## Finding the biaxial strain in the (001) plane that gives ZnS (zinc blende) a target maximum zone-centre phonon frequency without LO shift

For ZnS (zinc blende), I want the biaxial strain in the (001) plane that puts the maximum zone-centre phonon frequency without LO shift at 470.9 cm⁻¹, within 0.5 cm⁻¹. The runs use Stillinger-Weber in LAMMPS 22 Jul 2025. I can give results for -1.2, 0, +1.2 and +2.4 % only, since these are the settings at which runs are possible.

Starting at 0 %, I get 473.4 cm⁻¹. This is above the target, and one run does not show which way to move. A second run at -1.2 % gives 477.6 cm⁻¹. The last two runs, joined by a straight line, point to about +0.7 %. I take +1.2 % as the nearest setting and obtain 470.8 cm⁻¹. That is close enough to the target of 470.9 cm⁻¹, and the search ends here.

The table below lists all runs described above, in the order I made them.

```
strain (%)  max. phonon at Γ, no LO shift (cm⁻¹)
0                                          473.4
-1.2                                       477.6
1.2                                        470.8
```